At which biaxial strain in the (100) plane does the mean nearest-neighbour distance of PtSnS4 (P2/m) reach 2.4381 Å, within 0.0010 Å? We answer this with PBE+D3(BJ) calculations in VASP. Our choice is restricted to -2, -1, 0, +1 and +2 %, because these are the only settings at which a run can be done.

Our first calculation is at 0 %. It gives 2.4276 Å.

At this point the value is too low. Recall that stretching a crystal usually moves its atoms apart. Following this, we move to +1 %, which gives 2.4348 Å.

The last step went the right way but not far enough, so we go further, to +2 %. This gives 2.4421 Å.

The target of 2.4381 Å falls between the results for +1 % and +2 %, but both miss it by more than the tolerance. Of the two, +1 % is closer, giving 2.4348 Å. Interpolating linearly between them, we would reach 2.4381 Å at about +1.5 %.

The table below lists every run described above, in the order in which it was made.

```
strain (%)	mean nearest-neighbour distance (Å)
0	2.4276
1	2.4348
2	2.4421
```